Problem: which of 11 crystals of space group Imm2 that contain nickel has a maximum atomic spin moment of 2.65 μB, within 0.05 μB? We calculate the maximum atomic spin moment one candidate at a time, with PBE in VASP 6.6.1.

We already know the mean nearest-neighbour distance for every candidate from earlier calculations. They are collected in the following table.

| candidate | mean nearest-neighbour distance (Å) |
|---|---|
| CrNiTe2 | 2.698 |
| ZnCdNiO3 | 2.020 |
| CoNi2Cu4 | 2.483 |
| Fe2CoNi | 2.468 |
| FeNiPt | 2.596 |
| Fe2Co2Ni | 2.494 |
| Co3NiCu | 2.453 |
| FeCoNi | 2.474 |
| Fe2CoNi2 | 2.489 |
| Al2CoNi | 2.477 |
| CoNiPt | 2.571 |

Earlier results for crystals of space group Imm2 that contain nickel show a trend. Those with a larger mean nearest-neighbour distance mostly have a larger maximum atomic spin moment. We use this to guide the choice.

1. The first candidate is CrNiTe2. Its maximum atomic spin moment comes out as 3.09 μB.
2. We are above the target. We therefore move to a smaller mean nearest-neighbour distance. The candidate FeNiPt has 2.596 Å and gives 2.90 μB.
3. A straight line through the last two results puts the target at a mean nearest-neighbour distance of about 2.462 Å. Of the remaining crystals, Fe2CoNi comes nearest, with 2.468 Å. It gives 2.46 μB.
4. We draw a straight line through the last two results. It reaches the target near a mean nearest-neighbour distance of 2.523 Å. The closest candidate left is Fe2Co2Ni (2.494 Å), which gives 2.63 μB.

The tolerance is met. We have found the crystal after four runs.